### Finding the pressure that gives TiSnSeO2 (Pmm2) a target volume per atom

The question here is at which pressure the volume per atom of TiSnSeO2 (Pmm2) reaches 14.41 Å³, within 0.10 Å³. We answer it with PBEsol calculations in VASP 6.6.1. Calculations are possible at 0, 5, 10, 15 and 20 GPa, and at no other settings.

Our first setting is 0 GPa, which gives 17.20 Å³. We know that pressure lowers the volume per atom. With the current value too high, the workflow steps to 10 GPa and obtains 14.63 Å³. We keep going the same way, now to 15 GPa, since the last step did not reach the target. The result is 14.12 Å³. The search ends without a match. The target 14.41 Å³ lies between the results for 10 GPa and 15 GPa, which are neighbouring settings, but neither result is within the tolerance. The closest is 10 GPa, with 14.63 Å³. A straight line between the two results reaches the target at about 12.2 GPa.

Here is the full list of runs described above, from first to last.

```
pressure (GPa)  volume per atom (Å³)
0                              17.20
10                             14.63
15                             14.12
```